### Finding the biaxial strain in the (001) plane that gives LaS (rock salt) a chosen density

The aim is to find the biaxial strain in the (001) plane at which LaS (rock salt) has a density of 5.43 g/cm³, within 0.02 g/cm³. The runs were made with PBE in VASP 6.6.1. Only the settings -1, 0, +1 and +2 % are available for runs.

The result of the first run, at 0 %, is 5.59 g/cm³.

Here the value is too high, and stretching a crystal usually lowers its density. This points to +1 % as the next setting, which yields 5.49 g/cm³.

Following a straight line through the last two runs, the target lies near +1.6 %. The next run uses +2 %, the nearest setting, and gives 5.40 g/cm³.

The target of 5.43 g/cm³ falls between the results for +1 % and +2 %, which are adjacent settings, and neither result is close enough. Of the two, +2 % comes nearest with 5.40 g/cm³. Interpolating linearly, the target would be met at roughly +1.7 %.